We search 11 crystals of space group Cc for a band gap of 2.45 eV, within 0.10 eV, running LDA in VASP 6.6.1 for one candidate at a time. The table below lists the volume per atom for each candidate, taken from earlier calculations.

```
candidate	volume per atom (Å³)
Li2SO3	10.002
Li2SeO3	10.784
ZrWO5	11.835
GaIn2P3	22.941
HfWO5	11.809
Ga2BP3	16.430
Li2TeO3	11.729
Cu2SnS3	19.032
ZnCdSb3I	29.508
Cs2MgSbI	43.522
TiSiN2O	13.872
```

Among crystals of space group Cc, a larger volume per atom has mostly gone with a smaller band gap in earlier results, and this guides which candidate we try.

We start with Li2SO3. Its band gap comes out as 4.69 eV. The value is above the target. A larger volume per atom is therefore sought, and ZnCdSb3I (29.508 Å³) is calculated next, giving 0.88 eV. A linear estimate based on the last two results gives a volume per atom of about 21.470 Å³. The closest remaining candidate, GaIn2P3 with 22.941 Å³, gives 0.93 eV. The result is below the target, which points to a crystal with a smaller volume per atom. For Li2TeO3, with a volume per atom of 11.729 Å³, the value obtained is 2.62 eV. Following a straight line through the last two points, we look for a volume per atom near 12.857 Å³. That leads to TiSiN2O (13.872 Å³), with a result of 2.50 eV. The value is within the tolerance, so the search ends with this crystal after five runs.